# Matching a wanted longitudinal speed of sound among crystals of space group P-3m1

We search 12 crystals of space group P-3m1 for a longitudinal speed of sound of 10.40 km/s, allowing a deviation of 0.20 km/s. The calculations, one candidate at a time, use PBEsol in the unnamed code.

The following table shows the mean nearest-neighbour distance for each candidate, as obtained in earlier calculations.

```
candidate  mean nearest-neighbour distance (Å)
Ti3Ni2                                  2.4963
Zr2HfN3                                 2.2542
ZnNiSn2                                 2.5532
Ti3C2N                                  2.1207
Hf3C2N                                  2.2698
Zr2NbC2N                                2.2687
Ti2VC3                                  2.1066
MgPb2S3                                 2.7961
Zr3C2N                                  2.3003
La3Sb2S                                 3.0911
AlCo2Ge2                                2.3721
SrCa2F6                                 2.3491
```

We can guide the search with a trend seen in earlier results for crystals of space group P-3m1: where the mean nearest-neighbour distance is larger, the longitudinal speed of sound is mostly lower.

We begin the search with SrCa2F6, obtaining a longitudinal speed of sound of 5.97 km/s. Too low. A crystal with a smaller mean nearest-neighbour distance should bring us closer, so we try Ti3C2N with 2.1207 Å, which gives 10.37 km/s. That makes this crystal the one sought, and no further candidates need to be checked.